Which of 11 crystals of space group P-43m has an elastic constant C11 of 579.6 GPa, within 6.0 GPa? Candidates are calculated one by one with PBEsol in the unnamed plane-wave code.

Below, the volume per atom of each candidate, taken from earlier calculations.

| candidate | volume per atom (Å³) |
|---|---|
| Ag4SO | 20.9 |
| In7Au4Sb | 23.7 |
| Cu4SO | 15.5 |
| Al4SbAs3 | 24.3 |
| ZnCd3Se4 | 26.6 |
| B4PN3 | 7.3 |
| Mg3Cu3As4 | 19.5 |
| Zr4PdPt3Ge4 | 19.1 |
| Al4PN3 | 12.6 |
| Zn3BeS4 | 17.8 |
| ZnBe3Se4 | 18.2 |

The choice rests on earlier results for crystals of space group P-43m. There, the elastic constant C11 is mostly lower where the volume per atom is larger. In7Au4Sb comes first, with an elastic constant C11 of 92.9 GPa. To bring the value up, the next candidate has a smaller volume per atom: Al4PN3 (12.6 Å³). It returns 223.9 GPa. The last result is below the target, so the search moves to a smaller volume per atom. B4PN3, with 7.3 Å³, gives 577.0 GPa. With this result, the crystal sought is identified.